## Notes on biaxial strain in the (0001) plane and the target in-plane stress of NbMoN2 (P6_3/mmc)

Target: an in-plane stress of −23.12 GPa for NbMoN2 (P6_3/mmc), within 2.00 GPa. To get there, the biaxial strain in the (0001) plane is changed and each run is calculated in Quantum ESPRESSO 7.5 with PBE. Runs can be done only at -3, -1.5, +1.5 and +3 %.

First run at +3 %: 17.59 GPa. Current value too high. As more stretching needs more tensile stress, −1.5 % is the setting to try now. It gives −11.08 GPa. On a linear estimate the target lies at about −3.4 %. The closest setting that can be run is −3 %: −23.62 GPa. Close enough to −23.12 GPa. Stopped after three runs.

All runs described above are listed below in the order they were made.

```
strain (%),in-plane stress (GPa)
3,17.59
-1.5,-11.08
-3,-23.62
```